To find where the volume per atom of ZrRuP (P-62m) comes to 15.13 Å³, within 0.02 Å³, we vary the biaxial strain in the (11-20) plane and calculate each setting with r2SCAN in VASP 6.6.1. Only the settings -1, -0.5, 0, +0.5 and +1 % are available for calculation.

We start at 0 % and obtain 15.23 Å³.

The current value is too high. It is known that stretching a crystal usually gives it more volume, so the search shifts to -1 % and finds 15.06 Å³.

Drawing a straight line through the two latest points puts the target near -0.59 %. At -0.5 %, the nearest setting we can use, the value is 15.14 Å³.

This one is within the tolerance, and the search finishes.